The task: find the thickness of a film with (10-10) faces that gives PtTeSe (P-3m1) a density of states near the Fermi level of 0.30 states/eV per atom, within 0.01 states/eV per atom. We use PBEsol in the unnamed plane-wave code. Only the settings 6.8, 10.2, 13.6 and 17 Å are available for a run, and the search stays within them.

We start at 17 Å and obtain 0.43 states/eV per atom.

The search starts at the end of the available range, but the value there is too high. As a result, every remaining candidate lies on one side, and 13.6 Å comes next. It yields 0.35 states/eV per atom.

The direction is right, the step too small. At 10.2 Å, further along, we obtain 0.30 states/eV per atom.

With this value inside the tolerance, no further run is needed.